### Volume per atom of CoIrRuW (Pmmm) as a function of strain along [100] under uniaxial stress

Aim: to find the strain along [100] under uniaxial stress at which the volume per atom of CoIrRuW (Pmmm) reaches 13.614 Å³, within 0.008 Å³. Method: MACE-MPA-0 calculations in MACE. The available settings are limited to -1.5, -0.75, 0, +0.75 and +1.5 %, and each run uses one of these.

First setting: -0.75 %. Result: 13.599 Å³.

The current result is too low. It is known that stretching a crystal usually gives it more volume, so the search moves to 0 %, where the value is 13.639 Å³. Settings -0.75 % and 0 % are neighbours, and the target of 13.614 Å³ lies between their results. Neither result is acceptable. The closest is that for -0.75 %, namely 13.599 Å³, and linear interpolation between the two suggests the target would be met at about -0.47 %.